To identify which of 10 crystals that contain aluminium has a longitudinal speed of sound of 6.17 km/s within 0.10 km/s, we compute the longitudinal speed of sound of individual candidates sequentially with PET-OMAD-S in UPET. Known values of mean atomic mass for the candidates are given below.

```
candidate      structure  mean atomic mass (u)
Y2ScAlN4            R-3m                  38.2
AlGaO3               R3c                  28.9
AlBP2                R3m                  24.9
AlGaInSb3             P1                  96.1
Ba3Al3Si2GeH3         R3                  52.1
Al3AsN2            I-4m2                  30.6
Al3Ir               Pmm2                  68.3
Al4RuMo             Cmmm                  50.8
AlGa4As5            Imm2                  68.0
Ti3AlB             Pm-3m                  36.3
```

For crystals that contain aluminium, prior data suggest that the mean atomic mass and the longitudinal speed of sound move in opposite directions: a higher mean atomic mass mostly coincides with a lower longitudinal speed of sound. This relation is used to guide the search.

1. The initial candidate, Ti3AlB, returns a longitudinal speed of sound of 7.85 km/s.
2. This result is too high, so a crystal with a higher mean atomic mass is chosen next: Ba3Al3Si2GeH3, with a mean atomic mass of 52.1 u. It gives 4.79 km/s.
3. The linear estimate based on the preceding two results gives a mean atomic mass of roughly 45.0 u. We therefore calculate Al4RuMo (50.8 u), the closest remaining candidate, and obtain 6.19 km/s.

With this result, the desired crystal has been found after three runs in total.